**Finding the biaxial strain in the (100) plane that gives Fe2CoNi5 (Pmmm) the wanted volume per atom**

At which biaxial strain in the (100) plane does the volume per atom of Fe2CoNi5 (Pmmm) reach 11.032 Å³, within 0.010 Å³? I ran SevenNet-0 calculations in SevenNet 0.13.0 to find out. Calculations were possible at -2.4, -1.6, -0.8 and 0 %, and at no other settings.

Starting point 0 %, result 11.054 Å³.

Stretching a crystal usually gives it more volume. Given that the value is too high, −1.6 % is the sensible next setting, and it gives 10.946 Å³.

The results at −1.6 % and 0 % bracket the target. The run at −0.8 %, which lies between them, gives 11.001 Å³.

This search ends without a match. The target, 11.032 Å³, falls between the results for the neighbouring settings −0.8 % and 0 %, and neither is close enough. 0 % comes nearest, with 11.054 Å³. A linear estimate puts the target at roughly −0.33 %.